# Screening crystals of 5 elements for a target band gap

This page tracks a search through 8 crystals of 5 elements for a band gap of 4.2 eV within 0.1 eV, with each candidate calculated separately in VASP 6.6.1 at the mBJ level. These calculations start from structures that had already been relaxed with LDA. Below, each candidate is shown with its mean atomic mass, known beforehand.

| candidate | structure | mean atomic mass (u) |
|---|---|---|
| SrHfTiPbO6 | I-4 | 61.72 |
| K2Li8TaNbO10 | P1 | 25.80 |
| NaLiTaNbO6 | R3 | 39.98 |
| Ca2MgCdSi4O12 | C2 | 26.06 |
| LiTaNbAgO6 | R3 | 48.47 |
| Zn2AlGa2InO8 | Pm | 38.57 |
| Ba2ScGaO4F2 | I4/mmm | 49.13 |
| Sn2Pb2Te2SeS | P4/mmm | 127.26 |

To pick candidates, we rely on what earlier results for crystals of 5 elements show: those with a higher mean atomic mass mostly have a smaller band gap. Starting with Sn2Pb2Te2SeS, the band gap is 0.0 eV. Because the result is too low, we choose SrHfTiPbO6 next, whose mean atomic mass of 61.72 u is lower. Its value is 3.2 eV. Fitting a straight line through the two most recent results gives a mean atomic mass of about 41.24 u, and the nearest remaining candidate, NaLiTaNbO6 at 39.98 u, yields 4.2 eV. That matches the target of 4.2 eV closely enough, and this crystal is the one the search was after.